**Matching a wanted maximum zone-centre phonon frequency without LO shift with one of the crystals of the NiAs type**

Here the search runs over crystals, not settings: 11 crystals of the NiAs type, each calculated in turn with PBE in SIESTA, until one has a maximum zone-centre phonon frequency without LO shift of 642 cm⁻¹ within 20 cm⁻¹. Here is the volume per atom of each candidate, as found in earlier calculations.

| candidate | volume per atom (Å³) |
|---|---|
| TaN | 10.805 |
| TiGe | 18.305 |
| GeSn | 25.755 |
| ZrN | 12.204 |
| ZnS | 16.704 |
| AuHg | 23.437 |
| SiGe | 18.721 |
| BaS | 33.331 |
| NbCu | 16.640 |
| TaGe | 17.133 |
| NiB | 8.601 |

We can use a trend from earlier results: in crystals of the NiAs type, a larger volume per atom usually comes with a lower maximum zone-centre phonon frequency without LO shift.

The calculation for BaS, the first candidate, gives 236 cm⁻¹. The result is below the target, so we move to a smaller volume per atom. The crystal AuHg, at 23.437 Å³, gives 171 cm⁻¹. The result for AuHg moved away from the target, against the rule of thumb, so volume per atom is not all that counts. We continue the search. Since the value is too low, the next candidate has a smaller volume per atom: TaN with 10.805 Å³, giving 653 cm⁻¹. This crystal meets the target within the tolerance, and the search ends after three runs.